Which of these 13 sulfur-doped crystals has a substitution energy of 1.26 eV, give or take 0.10 eV? We work through them one by one with SevenNet-l3i5 runs in SevenNet. Earlier calculations give the change in volume per atom for all candidates, collected in this table.

| candidate | crystal structure | defect | change in volume (%) |
|---|---|---|---|
| HfTi2N3 | P2/m | S-doped, cell of 24 atoms | 3.88 |
| Ba2IrO4 | I4/mmm | S-doped, cell of 35 atoms | 2.66 |
| Hf4CN2 | I4/mmm | S-doped, cell of 35 atoms | 2.28 |
| GaCdSbSe | R3m | S-doped, cell of 52 atoms | -0.83 |
| Ca3SbN | Pm-3m | S-doped, cell of 35 atoms | -0.66 |
| Hf3Nb2C5 | R-3m | S-doped, cell of 30 atoms | 2.63 |
| Sr2MgReO6 | Fm-3m | S-doped, cell of 40 atoms | 3.29 |
| In2SbAs | I-42d | S-doped, cell of 32 atoms | 0.07 |
| GaInAsP | R3m | S-doped, cell of 28 atoms | 0.19 |
| InAlN2 | R3m | S-doped, cell of 28 atoms | 3.48 |
| CdSnO3 | R-3 | S-doped, cell of 40 atoms | 2.55 |
| Y3Sc2Al2N7 | R3m | S-doped, cell of 42 atoms | 3.70 |
| YSe | rock salt | S-doped, cell of 32 atoms | -0.61 |

Earlier results for sulfur-doped crystals show that those with a larger change in volume per atom mostly have a higher substitution energy, which helps pick the next candidate.

Starting with S-doped Ba2IrO4: 1.82 eV.

The last result is above the target, so the search moves to a smaller change in volume per atom. S-doped Hf4CN2, with 2.28 %, gives 1.33 eV.

That settles it: this is the crystal we were looking for.